Which of 13 crystals of space group P4mm that contain ruthenium has a Debye temperature of 583.9 K, within 9.0 K? To answer this, candidates are calculated one after another with PBEsol in VASP. The following table gives the known mean atomic mass of each candidate.

\begin{tabular}{lr}
\hline
candidate & mean atomic mass (u) \\
\hline
IrRuSiGe & 98.5 \\
ZnIrRuSn & 119.3 \\
NbAlRhRu & 81.0 \\
TiTaCuRu & 98.4 \\
Al3CoNiRu & 49.9 \\
Al3PtRhRu & 80.0 \\
TiAlIrRu & 92.0 \\
NbPtIrRu & 145.3 \\
Al4CoRh2Ru & 59.2 \\
TaNb2Ru2W & 125.5 \\
NbAlNiRu & 69.9 \\
TiTaAlRu & 89.2 \\
Al3NiRhRu & 57.3 \\
\hline
\end{tabular}

The next candidate was chosen using a trend from earlier results for crystals of space group P4mm that contain ruthenium: a higher mean atomic mass mostly goes with a lower Debye temperature.

The first calculation, for Al3PtRhRu, gives 445.4 K.

This is too low, so a crystal with a lower mean atomic mass is next: Al3CoNiRu, whose mean atomic mass is 49.9 u. It gives 581.2 K.

This is within the tolerance, and the search ended after two runs with this crystal.